The search covers 14 crystals of three elements, of which one with a density of 9.7 g/cm³, to within 0.3 g/cm³, is required. Each candidate is calculated individually with MACE-MPA-0 in MACE. Each candidate is listed below with its mean atomic mass, which does not need to be calculated.

| candidate | structure | mean atomic mass (u) |
|---|---|---|
| Mn2Co3Pt3 | P-4m2 | 109.0 |
| ScInN2 | P4/mmm | 46.9 |
| InBAs2 | P-4m2 | 68.9 |
| MnCdBi2 | P4/nmm | 146.3 |
| Hf2VRh | Cmmm | 127.7 |
| HgPb4S5 | I-4m2 | 119.0 |
| Nb2Cd3P4 | P-43m | 71.9 |
| Ca3MgO4 | Pmmm | 26.1 |
| YZnNi4 | Cmmm | 64.8 |
| Ga4As3P | P-43m | 66.8 |
| Fe3Co4Ni5 | P4/mmm | 58.1 |
| Co4Si3Ge | Amm2 | 49.1 |
| Ni3Ag3Sn2 | R3m | 92.1 |
| Ti7NiSi8 | Pm | 38.7 |

Among crystals of three elements, a higher mean atomic mass has in earlier results mostly gone together with a higher density. The search draws on this tendency. The search begins with YZnNi4, whose density is calculated to be 7.6 g/cm³. Since the value falls short of the target, the next candidate should have a higher mean atomic mass. The choice falls on Ni3Ag3Sn2 (92.1 u), which gives 9.5 g/cm³. This crystal thus satisfies the criterion, and the search ends here.